We want the thickness of a film with (010) faces that brings the surface energy of Al3Ni (C2/m) to 1.44 J/m², give or take 0.01 J/m². Calculations with PBEsol, run in GPAW, are used to find it. Only 4.2, 5.6, 6.9 and 8.3 Å are on offer as run settings.

We begin at 8.3 Å, which gives 1.30 J/m². Value too low on the first run, at the limit of the range. With only one side left to try, 5.6 Å is the obvious next step. It returns 1.39 J/m². The last step went the right way but not far enough, so the next run is at 4.2 Å, further on. It gives 1.44 J/m². That is within the tolerance of the target, so the search stops here after three runs.